Goal: find the thickness of a film with (001) faces at which the mean nearest-neighbour distance of Pt (fcc) reaches 2.786 Å, within 0.001 Å. Calculations with PBE in Quantum ESPRESSO 7.5 answer this. Possible settings: 6, 9.9, 13.9 and 17.9 Å only.

First run at 6 Å gives 2.757 Å.

Since the first run was at the end of the range and already came out too low, the search can move in one direction only. 9.9 Å gives 2.775 Å.

Not far enough yet. The next run, further along at 13.9 Å, gives 2.783 Å.

The last step went the right way but not far enough, so the next run is at 17.9 Å, further on. It gives 2.786 Å.

The search ends with this run, as the result lies within the tolerance.